Finding a crystal with a chosen substitution energy among point defects in crystals that contain nitrogen

Which of 11 point defects in crystals that contain nitrogen has a substitution energy of 3.315 eV, within 0.200 eV? To find out, I calculated the substitution energy for one candidate at a time. I used PET-OMat-S in UPET.

For each candidate, the change in volume per atom is already known from earlier work. The table shows these values.

| candidate | crystal structure | defect | change in volume (%) |
|---|---|---|---|
| Al5InN6 | Cm | Ga-doped, cell of 24 atoms | 0.78 |
| LaTaN2O | Fmmm | Si-doped, cell of 30 atoms | 4.53 |
| GaN | zinc blende | Cd-doped, cell of 32 atoms | 2.50 |
| TaNb4N5 | P-6m2 | S-doped, cell of 40 atoms | 2.11 |
| Al2In6AsN7 | Cm | Pb-doped, cell of 32 atoms | 1.56 |
| Al2Ga2PN3 | P3m1 | Si-doped, cell of 32 atoms | −0.15 |
| YSc5N6 | P2/m | C-doped, cell of 24 atoms | 0.89 |
| NbCrN | P4/nmm | Ta-doped, cell of 24 atoms | −0.12 |
| Si2GeN4 | Cc | Sb-doped, cell of 28 atoms | 2.48 |
| Sn3N4 | P6_3/m | Al-doped, cell of 28 atoms | −2.40 |
| Hf3Ge3N8 | R3 | S-doped, cell of 28 atoms | 4.25 |

Among point defects in crystals that contain nitrogen, a larger change in volume per atom mostly goes with a higher substitution energy. This is known from earlier results. It helps us choose the next candidate.

For the first run, I chose Ta-doped NbCrN. Its calculated substitution energy is −0.290 eV.

The last result is below the target. So I looked for a larger change in volume per atom. Cd-doped GaN has a change in volume per atom of 2.50 % and gives 3.180 eV.

The target of 3.315 eV is met within the tolerance. The search over crystals took two runs.